We have 9 crystals of four elements and want one whose effective electron mass is 0.36 mₑ, plus or minus 0.02 mₑ. One candidate at a time, we calculate it with mBJ in VASP 6.6.1. Before these calculations, the crystal structures had already been relaxed with r2SCAN. Each candidate's band gap is already known from earlier calculations, and the table shows them.

| candidate | band gap (eV) |
|---|---|
| Si2Ge3SnN8 (Pm) | 3.55 |
| ZnCd2HgS4 (Pc) | 2.00 |
| TaPb2BiO6 (Pmm2) | 2.39 |
| Zr2HfTiO8 (Cmm2) | 3.51 |
| Mg2ZnCd2Te5 (R3m) | 2.09 |
| K2NaAlF6 (Fm-3m) | 11.16 |
| SiGeSn2O8 (C2) | 4.88 |
| AlGaInAs3 (P3m1) | 1.03 |
| LaSc2SbO6 (R32) | 1.64 |

Among crystals of four elements, a larger band gap has mostly gone with a larger effective electron mass in earlier results, so we can use the band gap as a guide. So we try K2NaAlF6 first, and the effective electron mass is 0.62 mₑ. Since that's too high, we look for a smaller band gap. For Si2Ge3SnN8 the band gap is 3.55 eV, and the result is 0.37 mₑ. This is close enough to the target of 0.36 mₑ, so the search can stop with this crystal.